The question here is which of 13 point defects in crystals that contain nitrogen reaches a defect formation energy of 7.195 eV, within 0.300 eV. Candidates are calculated one after the other with SevenNet-l3i5, using SevenNet. Previous calculations provide the outward shift of the neighbours of each candidate. They are summarised in the table below.

```
candidate  crystal structure                                                                               defect  mean outward shift of neighbours (Å)
GaInN2                  P3m1                                                   N-on-Ga antisite, cell of 36 atoms                                 0.136
AlGaIn2N4                I-4                                                  Al-on-Ga antisite, cell of 32 atoms                                -0.059
TiMo7N8                 P3m1                                    Ti-on-Mo antisite (site 1 of 3), cell of 32 atoms                                -0.019
HfNbCN                P4/mmm                Hf vacancy, +1.5% biaxial strain in the (001) plane, cell of 31 atoms                                 0.070
YSc4InN6                Cmmm                                            N vacancy (site 2 of 4), cell of 23 atoms                                 0.019
Sc2AlInN4                 Cm                                           Sc vacancy (site 2 of 2), cell of 31 atoms                                 0.146
Ga2AsN                   R3m                                                         As vacancy, cell of 27 atoms                                -0.294
Hf2TiCN2              I4/mmm                                                          C vacancy, cell of 29 atoms                                 0.048
Ga4AsPN2                P3m1                                                   Ga-on-P antisite, cell of 32 atoms                                 0.065
YSc2N3                  P2/m                                            N vacancy (site 3 of 4), cell of 23 atoms                                 0.099
Al4PN3                    Pm  Al vacancy (site 4 of 4), +1.5% biaxial strain in the (001) plane, cell of 31 atoms                                 0.446
ZrTi2N3               I4/mmm                                                         Zr vacancy, cell of 29 atoms                                 0.083
ZrHfCrN3                P3m1                                                  Cr-on-Zr antisite, cell of 24 atoms                                -0.099
```

The choice of candidates is guided by earlier results for point defects in crystals that contain nitrogen. In these, a larger outward shift of the neighbours has mostly come with a higher defect formation energy. The search begins with the Hf vacancy in HfNbCN, which gives 4.161 eV. Too low, so the next choice is the Sc vacancy in Sc2AlInN4, whose outward shift of the neighbours is larger (0.146 Å). The result is 7.108 eV. This crystal meets the target of 7.195 eV, which ends the search.